The question was at which biaxial strain in the (0001) plane the mean nearest-neighbour distance of WMoSeS3 (P3m1) would reach 2.4321 Å, within 0.0010 Å, and we answered it with r2SCAN+D3(BJ) calculations in GPAW. Only the settings -1.2, 0, +1.2 and +2.4 % are admissible for the calculations.

To begin with we ran at 0 %, and the result was 2.4238 Å.

Since stretching a crystal usually moves its atoms apart, and our value was too low, we went to +2.4 % next. It came out at 2.4421 Å.

From the last two runs, a linear estimate gave about +1.1 %. We could not run exactly there, so we took +1.2 % and got 2.4327 Å.

That fell inside the tolerance, and we were done after three runs.